Choosing the biaxial strain in the (110) plane that gives YScInN3 (I4mm) its target minimum direct gap

We seek the biaxial strain in the (110) plane at which YScInN3 (I4mm) has a minimum direct gap of 0.866 eV (tolerance 0.030 eV). The minimum direct gap is calculated with r2SCAN, using VASP. The crystal structures had previously been relaxed with PBE. The available settings are 0, +1.5, +3 and +4.5 %. Runs cannot be performed anywhere else.

At 0 % the result is 1.105 eV. The first run, at the outermost setting, gave a value that is too high. With that, the search can only move in one direction. Next comes +1.5 %, with a result of 1.089 eV. Not far enough yet. Going on to +3 % gives 0.928 eV. The step was in the correct direction yet fell short, so we move further, to +4.5 %, and obtain 0.758 eV. So no available setting reaches 0.866 eV within the tolerance: +3 % and +4.5 % are neighbours whose results lie on either side of it. We settle on +3 %, the closer of the two, with 0.928 eV. By linear interpolation the target corresponds to about +3.5 %.